### Finding the biaxial strain in the (0001) plane that gives WMoTe2S2 (P-6m2) the wanted mean nearest-neighbour distance

Task: find the biaxial strain in the (0001) plane at which the mean nearest-neighbour distance of WMoTe2S2 (P-6m2) reaches 2.5710 Å, within 0.0010 Å. Calculations use PET-OMat-S+D3(BJ) in UPET 0.3.1. Runs are possible at 0, +1.5, +3 and +4.5 % only.

First run, at +1.5 %: 2.5801 Å. It is known that stretching a crystal usually moves its atoms apart. The value is too high, so 0 % is the next setting. It gives 2.5709 Å. The target was 2.5710 Å. This result is within the tolerance, so the search stops. An exact 2.5710 Å would fall near +0.02 %, interpolated between runs.